### Pressure required for a target lattice parameter a in InCuSn (I4mm)

We want to find the pressure that brings the lattice parameter a of InCuSn (I4mm) to 3.196 Å, within 0.002 Å. The lattice parameter a is calculated with PBE, using SIESTA. Calculations can be run only at the following settings: 0, 1, 2 and 3 GPa.

Starting at 3 GPa, the calculation gives 3.167 Å. With the result too low, the choice of the next setting follows from the fact that pressure usually shortens the lattice parameters. Running 1 GPa gives 3.196 Å. This meets the tolerance, and no further runs are needed.